Finding a given energy above the bulk within sheets that contain tantalum

This search looks for an energy above the bulk of 0.36 J/m², within 0.01 J/m², among 8 sheets that contain tantalum, calculating one candidate at a time with LDA in SIESTA 5.4.2. From earlier calculations, the candidates have the following mean nearest-neighbour distances:

\begin{tabular}{lrr}
\hline
candidate & form & mean nearest-neighbour distance (Å) \\
\hline
Ta2PdS6 & 2 layers & 2.383 \\
Ta2PdBr3N3 & single layer & 2.117 \\
HfTaSe4 & 4 layers & 2.595 \\
TaSnSe4 & single layer & 2.604 \\
Ta2ZnS4 & single layer & 2.462 \\
TaNbO4 & 2 layers & 2.015 \\
TaPtSeS3 & 2 layers & 2.414 \\
TaMoSe4 & 2 layers & 2.550 \\
\hline
\end{tabular}

For sheets that contain tantalum, earlier results show mean nearest-neighbour distance and energy above the bulk mostly rising together. A larger mean nearest-neighbour distance therefore points to a higher energy above the bulk.

First calculated is TaNbO4: 0.32 J/m².

This is too low, so the next candidate has a larger mean nearest-neighbour distance: Ta2PdBr3N3, at 2.117 Å. It gives 0.31 J/m².

For Ta2PdBr3N3, the result moved away from the target. The mean nearest-neighbour distance is only a rough guide, and another candidate comes next. Since the result lies below the target, TaPtSeS3 comes next, with a larger mean nearest-neighbour distance of 2.414 Å. Its value is 0.36 J/m².

This crystal fits the target, and no further candidates are needed.